Finding the share of In replaced by Sc at which AlGa4In3As8 (Pm) reaches a given band gap

We seek the share of In replaced by Sc at which AlGa4In3As8 (Pm) has a band gap of 0.815 eV. A deviation of 0.040 eV is accepted. The band gap is calculated with mTASK, using VASP. The structures used here come from an earlier relaxation with HSE06. Calculations are available only at the following settings: 0, 33.3, 66.7 and 100 %.

The first setting is 33.3 %. It gives 1.052 eV. The value is too high, but one run gives no direction. A further run at 0 % is needed. It yields 0.834 eV. The result is close enough to 0.815 eV. The search is complete after two runs.